This search goes through 10 crystals with the half-Heusler structure to find one with a density of 8.370 g/cm³ within 0.100 g/cm³. Candidates are calculated one by one using AM05 in Quantum ESPRESSO. We already know the mean atomic mass of all candidates. Here it is:

```
candidate	mean atomic mass (u)
TiPdSi	60.8
VFeP	45.9
BaClF	63.9
HfPdSi	104.3
PbClF	87.2
ZnHgAs	113.6
VFeSb	76.2
ZnAgP	68.1
ZrPdSi	75.2
VRuSb	91.3
```

For crystals with the half-Heusler structure, earlier results suggest that the mean atomic mass and the density rise together: a higher mean atomic mass mostly means a higher density. The choice of candidate follows this rule.

The first candidate is BaClF, and its density comes out as 3.955 g/cm³. We are below the target. The next crystal, HfPdSi, has a higher mean atomic mass (104.3 u) and gives 9.573 g/cm³. From a straight line through the last two results, the target should sit at a mean atomic mass of about 95.6 u. VRuSb, with 91.3 u, is the nearest remaining candidate and gives 8.563 g/cm³. Drawing a straight line through the last two points, we expect the target near a mean atomic mass of 88.8 u. We pick PbClF (87.2 u), the nearest remaining, and get 6.223 g/cm³. The search stops here with no hit. Judging from the results and the selection rule, the mean atomic mass of the wanted crystal should lie between 87.2 u and 91.3 u, and no candidate left on the list has a mean atomic mass in that window. For reference, the nearest value came from VRuSb: 8.563 g/cm³.